We look for the biaxial strain in the (001) plane that brings the in-plane stress of Na3ScF6 (P2_1/c) to -0.920 GPa within 0.200 GPa, using PET-OMat-S in UPET 0.3.1. Runs are possible at -2, -1, +1 and +2 %, and at no other setting.

At +1 %, the first calculation yields 0.815 GPa.

We know that more stretching needs more tensile stress. With the current value too high, this points to -2 %, which yields -1.782 GPa.

A straight line through the last two runs reaches the target at about -1.0 %. The nearest available setting, -1 %, gives -0.877 GPa.

That is close enough to the target -0.920 GPa, and the search ends. It takes three runs in total.